# Matching a set density of states near the Fermi level: survey of films with (0001) faces that contain hafnium

Which of 8 films with (0001) faces that contain hafnium has a density of states near the Fermi level of 1.1 states/eV per atom, within 0.1 states/eV per atom? Candidates are calculated one by one, using PBE in VASP. Values of mean nearest-neighbour distance from earlier calculations are available for all candidates and are given here.

```
candidate        crystal structure                     film  mean nearest-neighbour distance (Å)
LuHf(0001)                       –  11 Å, Hf at the surface                                 3.13
HfSn2(0001)                      –  13 Å, Sn at the surface                                 2.98
Hf5Si4Sn6(0001)                  –  13 Å, Si at the surface                                 2.79
Hf3Sb(0001)               P6_3/mmc                    5.2 Å                                 3.00
Hf(0001)                       hcp                   12.6 Å                                 3.03
Hf5Sn6Pb4(0001)                  –  13 Å, Pb at the surface                                 2.97
HfPd3(0001)               P6_3/mmc                    7.0 Å                                 2.75
Hf5Ga4Sn6(0001)                  –  13 Å, Ga at the surface                                 2.89
```

The selection draws on earlier results for films with (0001) faces that contain hafnium, in which a larger mean nearest-neighbour distance has mostly been accompanied by a higher density of states near the Fermi level.

The first calculation, for HfSn2(0001), yields 0.6 states/eV per atom. This is below the target, so a crystal with a larger mean nearest-neighbour distance was chosen next: Hf(0001), whose mean nearest-neighbour distance is 3.03 Å. It gives 1.1 states/eV per atom. That identifies the crystal sought. The search is complete after two runs.